The task is to find a crystal with a band gap of 1.44 eV among 12 crystals that contain indium. A result within 0.10 eV counts. We run HSE06 in VASP, one candidate at a time. The structures used here were not relaxed with the same method. They had been relaxed with PBEsol first.

We already know the mean atomic mass for every candidate. Here it is:

| candidate | mean atomic mass (u) |
|---|---|
| Cs2AlInCl6 (Fm-3m) | 62 |
| Al2InAs2N (I-4m2) | 55 |
| Al3In4As7 (C2) | 76 |
| In2CdS4 (spinel) | 67 |
| AlGaIn2Sb3As (Amm2) | 96 |
| K2InAgCl6 (Fm-3m) | 51 |
| Cs2InBiF6 (Fm-3m) | 70 |
| Y2InCu3O6 (C2/m) | 48 |
| NaIn3Sb2Te2 (P-4m2) | 108 |
| ScAl2InSb4 (Pmm2) | 88 |
| AlInO3 (R3m) | 38 |
| CrInBr3 (P2_1/c) | 81 |

For crystals that contain indium, past results show a trend. When the mean atomic mass is higher, the band gap is mostly smaller. We let this guide the search.

We start with NaIn3Sb2Te2. The result is 0.87 eV. With the result below the target, the search moved to AlGaIn2Sb3As, whose mean atomic mass is lower at 96 u, and obtained 0.80 eV. With AlGaIn2Sb3As, we got further from the target, not closer. The rule of thumb failed here. Other factors matter besides the mean atomic mass. The search continues. To bring the value up, the next candidate has a lower mean atomic mass: ScAl2InSb4 (88 u). The result is 1.38 eV. This crystal is the one we were looking for.